**La2CuO4 (I4/mmm): adjusting biaxial strain in the (001) plane to reach a required volume per atom**

The task is to find the biaxial strain in the (001) plane at which La2CuO4 (I4/mmm) has a volume per atom of 13.988 Å³, to within 0.020 Å³. Calculations with SevenNet-0, run in SevenNet 0.13.0, are used for this. Only the settings 0, +1, +2 and +3 % can be computed.

At 0 %, the starting point, the result is 13.690 Å³.

Result so far: too low. Physical basis for the next step: stretching a crystal usually gives it more volume. Next setting: +2 %, giving 13.979 Å³. The result lies within the tolerance of the target value, and the search stops after two runs.